Goal: a Sommerfeld coefficient of 4.0 mJ/(K²·mol of atoms), within 0.1 mJ/(K²·mol of atoms), among 13 crystals that contain vanadium. Candidates are calculated singly with PBEsol+DMFT in w2dynamics. The geometries are those obtained by relaxing each crystal with r2SCAN. DMFT describes the paramagnet at 600 K.

The quasiparticle mass enhancement of every candidate is already known from earlier calculations. The table lists these values.

| candidate | mass enhancement |
|---|---|
| VNi3 (I4/mmm) | 1.411 |
| VWSi2Ge2 (Amm2) | 1.175 |
| VGe2 (P6_222) | 1.301 |
| Ta2VWN4 (P3m1) | 1.061 |
| V7Cu (I4/mmm) | 1.341 |
| VPt2 (Immm) | 1.263 |
| VWC2 (P4/mmm) | 1.195 |
| CaVO3 (Pnma) | 1.692 |
| VWSi2C4 (P3m1) | 1.051 |
| VSe (WC type) | 1.553 |
| Nb2VC3 (P-3m1) | 1.143 |
| TiTaVN3 (P-6) | 1.191 |
| VGe2 (I4/mmm) | 1.252 |

For crystals that contain vanadium, earlier results link quasiparticle mass enhancement and Sommerfeld coefficient: where the quasiparticle mass enhancement is larger, the Sommerfeld coefficient is mostly larger. This trend guides the choice.

Starting with VPt2, the Sommerfeld coefficient comes out as 2.1 mJ/(K²·mol of atoms).

The value falls short of the target. A crystal with a larger quasiparticle mass enhancement is next, VSe with 1.553, and it gives 3.9 mJ/(K²·mol of atoms).

This crystal is the one sought, and the search ends.